# Screening crystals of three elements by effective electron mass

One at a time, 12 crystals of three elements are calculated with LDA in SIESTA 5.4.2 until one has an effective electron mass of 0.77 mₑ, within 0.02 mₑ. The structures used here were relaxed in advance at the PBEsol level.

Each candidate has a known minimum direct gap from earlier calculations. They are as follows.

```
candidate                  minimum direct gap (eV)
ScGaO3 (R32)                                   3.9
ZnTl3Cl5 (I4/mcm)                              3.1
KLiS2 (P6_3/mmc)                               1.7
TaAgO3 (cubic perovskite)                      2.1
Ca4PdS6 (R-3c)                                 0.6
Al2AsP (R3m)                                   2.2
ZrHfO4 (I4_1/a)                                4.1
CsNa3O2 (C2/m)                                 1.3
ScTaO4 (P2_1)                                  3.1
Y4GaN5 (R-3m)                                  1.0
LiH2N (I-4)                                    3.3
Cs6I4O (R-3c)                                  2.1
```

Earlier results suggest a rule for crystals of three elements. Those with a larger minimum direct gap mostly show a larger effective electron mass, and the next candidate is picked accordingly. The first candidate is ScGaO3, with an effective electron mass of 0.45 mₑ. Since the value is too low, ZrHfO4 is chosen for its larger minimum direct gap of 4.1 eV. Its result is 0.77 mₑ. That result meets the target of 0.77 mₑ, and the search stops after two runs.